The thickness of a film with (11-20) faces at which the electron affinity of Hg2TeSe (P3m1) reaches 4.20 eV, within 0.05 eV, is determined from calculations with PBE+D3(BJ) in CP2K. The crystal structures were relaxed beforehand with PBEsol. The set of settings for which runs are possible is limited to 4.5, 6.7, 8.9 and 11.2 Å.

A first run at 11.2 Å gives 4.36 eV. Since the value at the extreme setting used first was too high, the search was continued on the only remaining side, with 8.9 Å. A value of 4.18 eV was obtained. The result therefore agrees with the target of 4.20 eV within the tolerance, so no further runs were made. In total, two runs were required.